SrS (rock salt): adjusting pressure to reach a chosen change in volume per atom

This search fixes the pressure for which SrS (rock salt) reaches a change in volume per atom of -9.1 %, give or take 0.4 %. Calculations: PBEsol, SIESTA 5.4.2. The setup allows runs at 2, 4, 6 and 8 GPa and at no other settings.

We start at 4 GPa and get -6.3 %.

Above target, direction unknown. Second run at 6 GPa: -8.8 %. This meets the target of -9.1 %, so no further runs are needed.